Of 13 crystals that contain oxygen, one is sought whose effective electron mass is 0.31 mₑ, within 0.02 mₑ. Runs use LDA in CP2K, one candidate after another. Geometries come from an earlier relaxation with PBEsol.

The band gap of every candidate is already known from earlier calculations. The values are these.

```
candidate      structure  band gap (eV)
ScAl2InO6          P-3m1          2.848
AlIn3O6              R-3          1.609
RbYSn2O6           I-42m          1.190
Sn2OF2          P4_2/nmc          2.014
LaSc2AlO6             R3          4.089
LaScAl4Bi2O12      P-42m          2.327
YScAl2O6           P-3m1          3.887
AlGaO3                Cm          3.092
ScInB2O6             R-3          3.995
CaH12Br2O6          P321          4.347
ZrSi2O6             C222          4.903
AlAsO4            P3_121          3.904
CaTi2GeO6          Fm-3m          1.843
```

Among crystals that contain oxygen, a larger band gap has mostly gone with a larger effective electron mass in earlier results. The search uses this as a guide, within crystals that contain oxygen.

1. The first candidate is YScAl2O6, with an effective electron mass of 0.43 mₑ.
2. Above the target, so the search moves to a smaller band gap. AlGaO3, with 3.092 eV, gives 0.32 mₑ.

This is the crystal that was looked for, so the search ends here.